The aim is to find, among 14 crystals that contain silicon, a crystal whose density is 10.563 g/cm³ within 0.300 g/cm³. We calculate one candidate after another, using PBEsol in GPAW 26.7.0.

The table below lists the known mean atomic mass of each candidate.

```
candidate      structure  mean atomic mass (u)
Si2Ge9Sn              Cm                 69.05
NbWSi2Ge2             Cm                 79.70
Zn4SiGe3As8           C2                 69.18
Si7Sn9              Cmm2                 79.06
ZrHf2NiSi4            Pm                 77.40
WSiGe               Cmcm                 94.85
W3Si5Ge               C2                 84.95
Si3Ge2SnN8            Pm                 32.88
Si6Ge5C               Cm                 45.31
Ti3CoPt2Si2Ge       Amm2                 80.17
Ta3Si              Pm-3n                142.73
PdPt3Si4              Pm                100.50
Ti3Nb3Si2C4         P3m1                 43.88
TiNbSi2             Cmmm                 49.24
```

Earlier results for crystals that contain silicon show that those with a higher mean atomic mass mostly have a higher density, and we use this to guide the choice.

The first candidate is Si3Ge2SnN8, and its density comes out as 4.529 g/cm³.

To bring the result up, we choose W3Si5Ge, whose mean atomic mass is higher at 84.95 u. The calculation gives 10.359 g/cm³.

Its value matches the target of 10.563 g/cm³ within the tolerance, so this is the crystal the search was meant to find.